We look for a crystal with a bulk modulus of 38.5 GPa, within 2.0 GPa, among 11 crystals that contain selenium, calculating one candidate after another with MACE-MPA-0 in MACE.

Previous calculations supply the mean nearest-neighbour distance of all the candidates, gathered in the table below.

```
candidate           mean nearest-neighbour distance (Å)
MgSnSeC (Amm2)                                   2.2851
MgZnSe2 (R-3m)                                   2.7017
HfZnCu2Se4 (I-4)                                 2.4697
ZnBe3Se2S2 (P3m1)                                2.1827
KLaHf2Se6 (P4/mmm)                               2.7935
InCd2AgSe4 (Cm)                                  2.6426
Zn2Cd2Se3S (Pm)                                  2.4851
AgSnTeSe (R3m)                                   2.9201
MoSnSe4 (Imma)                                   2.6082
EuTlSeS (R3m)                                    2.9926
Mg2Zn2SeS3 (P3m1)                                2.4143
```

Previous results for crystals that contain selenium suggest a useful rule: where the mean nearest-neighbour distance is larger, the bulk modulus is mostly lower. The search makes use of this.

1. First up is Zn2Cd2Se3S: its bulk modulus comes out at 49.5 GPa.
2. Too high, so we turn to a larger mean nearest-neighbour distance, choosing InCd2AgSe4 (2.6426 Å), which gives 38.6 GPa.

With that result, the search has found its crystal, after two runs.